Goal: which of 13 films with (10-10) faces has an electron affinity of 3.878 eV, within 0.100 eV? Electron affinity calculated one candidate at a time, with r2SCAN in GPAW. Relaxation was done separately, with PBEsol.

Band gap of the candidates, from earlier calculations:

| candidate | crystal structure | film | band gap (eV) |
|---|---|---|---|
| Cd3TeSe2(10-10) | – | 11 Å, Te at the surface | 1.11 |
| GaN(10-10) | wurtzite | 5.5 Å | 2.38 |
| Li3N(10-10) | P6/mmm | 9.4 Å | 1.18 |
| AlGaCu2O4(10-10) | P-3m1 | 10.1 Å | 1.22 |
| AlP(10-10) | wurtzite | 13.4 Å | 2.08 |
| AlN(10-10) | wurtzite | 16.2 Å | 3.29 |
| BP(10-10) | wurtzite | 13.8 Å | 0.63 |
| Zn2TeSe(10-10) | – | 7 Å, Se at the surface | 2.41 |
| Sn(10-10) | P6_3/mmc | 12.0 Å, H-capped | 0.56 |
| Sr2MgH5I(10-10) | – | 9 Å, I at the surface | 2.59 |
| ZnTe(10-10) | – | 7 Å, Te at the surface | 2.25 |
| ZnS(10-10) | wurtzite | 13.1 Å | 2.84 |
| Li2HfF6(10-10) | P-31m | 12.9 Å | 8.36 |

We pick using a trend seen before in films with (10-10) faces. Those with a larger band gap mostly have a smaller electron affinity. The trend is not assumed beyond films with (10-10) faces.

First calculation, Sr2MgH5I(10-10): 2.860 eV. Too low a result points to a smaller band gap, and Sn(10-10), at 0.56 eV, is calculated next, yielding 4.001 eV. Linear estimate for band gap: 0.78 eV. BP(10-10) is closest among those left, with 0.63 eV. Value 4.445 eV. BP(10-10) does not follow the rule. Other factors besides band gap matter. Going on. Over target, so larger band gap next. Candidate AlP(10-10), band gap 2.08 eV. Result: 3.879 eV. This is the crystal we were looking for. The search ends.